**Finding the strain along [0001] under uniaxial stress that gives AlGa2InO6 (R3) a chosen band gap**

We want the strain along [0001] under uniaxial stress at which AlGa2InO6 (R3) has a band gap of 3.287 eV, give or take 0.020 eV, and find it with r2SCAN in VASP. Before these calculations, all structures had been relaxed using PBEsol. We can run calculations at -3, -1.5, 0, +1.5 and +3 % and at no other settings.

A first calculation at -3 % yields 3.442 eV. The first run used the setting at one end of the range, and its value came out too high. That leaves only the settings on one side, so 0 % is tried next. It gives 3.405 eV. The direction was right but the step too short. A run further on, at +3 %, gives 3.249 eV. The runs at 0 % and +3 % lie on either side of the target, so the next one is at +1.5 %, between them, giving 3.339 eV. Since +1.5 % and +3 % are next to each other among the settings and the target of 3.287 eV lies between their results, there is nothing further to try. Neither is within the tolerance. The nearer result is 3.249 eV, for +3 %, and a straight line between the two reaches the target at about +2.4 %.

For reference, all runs are set out here in chronological order.

```
strain (%),band gap (eV)
-3,3.442
0,3.405
3,3.249
1.5,3.339
```